For Si2N2O (Cmc2_1), we look for the biaxial strain in the (010) plane at which the volume per atom comes to 12.05 Å³, allowing 0.06 Å³ either way. We use PET-OMat-S+D3(BJ) in UPET for each calculation. The available settings are -3, -1.5, 0, +1.5 and +3 %, and runs can only be done at these values.

At -1.5 %, the first calculation gives 11.59 Å³. The value so far is too low. Since stretching a crystal usually gives it more volume, the next run uses +1.5 %, and it gives 12.17 Å³. Since the results at -1.5 % and +1.5 % are on either side of the target, we pick 0 %, between the two. This gives 11.88 Å³. No setting hits the target of 12.05 Å³. It falls between the results for 0 % and +1.5 %, which sit next to each other, yet both miss by more than the tolerance. The nearest result comes from +1.5 %: 12.17 Å³. Drawing a straight line between the two gives an estimate of about +0.9 %.